Calculations with PBE in FLEUR are used to find at which thickness of a film with (001) faces the density of states near the Fermi level of MoSi2 (I4/mmm) equals 0.31 states/eV per atom, within 0.03 states/eV per atom. The crystal structures had been relaxed with PBEsol before these calculations. Calculations are available only at 3.9, 7.8, 11.7 and 15.6 Å.

Starting at 7.8 Å, the result is 0.47 states/eV per atom. The value is too high, and a single run does not tell which direction to take, so a second run follows at 11.7 Å, giving 0.33 states/eV per atom. The result is within the tolerance, and with that the search is complete after two runs.